Using MACE 0.3.16 and MACE-MPA-0, the formation energy of 13 crystals of four elements is calculated one candidate at a time until a value of -1.23 eV/atom within 0.09 eV/atom is found.

Values of mean nearest-neighbour distance from earlier calculations are available for all candidates. They are given below.

\begin{tabular}{lr}
\hline
candidate & mean nearest-neighbour distance (Å) \\
\hline
TaNbV2C4 (P4/mmm) & 2.17 \\
GaSiGeO6 (P2) & 1.68 \\
La2ScAlO6 (Fm-3m) & 2.08 \\
YSc4GaN6 (C2) & 2.22 \\
KNa3Te2O6 (P-3) & 2.11 \\
Ti5Ni4Pt4Ge3 (Pm) & 2.50 \\
Cu4SeSO10 (Cm) & 1.71 \\
Sc2AlGa3N6 (Pm) & 2.12 \\
Sc4Ga2Ge3O15 (Cc) & 1.87 \\
InCuSeS (Pmm2) & 2.41 \\
Ti12AlIn3N4 (Im-3m) & 2.27 \\
Al2GaInO6 (P-3m1) & 1.93 \\
CuAuSi4Sn4 (C2) & 2.57 \\
\hline
\end{tabular}

Among crystals of four elements, a larger mean nearest-neighbour distance has mostly gone with a higher formation energy in earlier results. The choice of candidate is guided by this. For InCuSeS, the first candidate, a formation energy of -0.47 eV/atom is obtained. With the result too high, YSc4GaN6 is calculated next, as its mean nearest-neighbour distance of 2.22 Å is smaller. The value obtained is -1.53 eV/atom. A linear estimate from the last two results places the target at a mean nearest-neighbour distance near 2.27 Å. The closest remaining candidate is Ti12AlIn3N4, at 2.27 Å, which yields -0.94 eV/atom. In total, three runs were made. According to the results and the rule of the search, the mean nearest-neighbour distance of the wanted crystal should lie between 2.22 Å and 2.27 Å. Since no untried candidate has a value in that range, the search is stopped. The nearest result was that of Ti12AlIn3N4, -0.94 eV/atom.